Which share of Zr replaced by Sn gives ZrS2 (CdI2 type) a volume per atom of 22.32 Å³, within 0.04 Å³? Calculations with PBE+D3(BJ) in the unnamed code will tell us. Our options for the calculation are 0, 25, 50, 75 and 100 %. Any answer has to be one of these.

At 75 %, the first calculation comes out at 22.49 Å³.

Higher than we want. A single run can't show the direction, so we take 50 % next and get 22.34 Å³.

So we are within the tolerance of the target and can stop here.